## Matching a wanted minimum direct gap across crystals that contain aluminium

Among 11 crystals that contain aluminium, one with a minimum direct gap of 0.93 eV within 0.10 eV is sought. PBEsol calculations in Quantum ESPRESSO, one candidate at a time. Known mean atomic mass of each candidate:

\begin{tabular}{lr}
\hline
candidate & mean atomic mass (u) \\
\hline
KAlC2O6 (R-3) & 19 \\
Al7AsP6 (R3m) & 32 \\
NbAlO4 (P-4m2) & 31 \\
YSc2Al2N5 (I4mm) & 30 \\
YAl3N4 (C2/m) & 28 \\
AlGa2Sb3 (Imm2) & 89 \\
Al4Sb2AsP (Pm) & 57 \\
Sc3AlIn2N6 (C2/m) & 40 \\
Al2GaIn2N5 (I-4m2) & 42 \\
Li4TaAlO6 (Amm2) & 28 \\
AlIn3Cu4O8 (C2/m) & 47 \\
\hline
\end{tabular}

In earlier results for crystals that contain aluminium, mean atomic masses and minimum direct gaps mostly move in opposite directions: a higher mean atomic mass usually means a smaller minimum direct gap. This guides the choice.

1. Starting with Al4Sb2AsP: minimum direct gap 0.64 eV.
2. Since the target is undershot, the next candidate is AlIn3Cu4O8, whose mean atomic mass is lower at 47 u, and it returns 0.77 eV.
3. Linear estimate for mean atomic mass: about 35 u. Next Al7AsP6, the nearest remaining at 32 u: 2.15 eV.
4. Linear estimate: mean atomic mass of about 45 u. Closest remaining candidate Al2GaIn2N5 (42 u) gives 1.00 eV.

This crystal is the one looked for, and the search ends here.